**Finding the thickness of a film with (010) faces at which InS (Pnnm) reaches a target mean nearest-neighbour distance**

The question is at what thickness of a film with (010) faces the mean nearest-neighbour distance of InS (Pnnm) equals 2.5730 Å, give or take 0.0050 Å. Each run is a PBEsol calculation in VASP. Calculations can be done at 5.3, 10.7, 16 and 21.4 Å and at no other setting.

The first run, at 5.3 Å, gives 2.6357 Å.

We started at the end of the range, and the result came out too high. That leaves settings on one side only. Next is 10.7 Å, which gives 2.5713 Å. This meets the target, and we stop.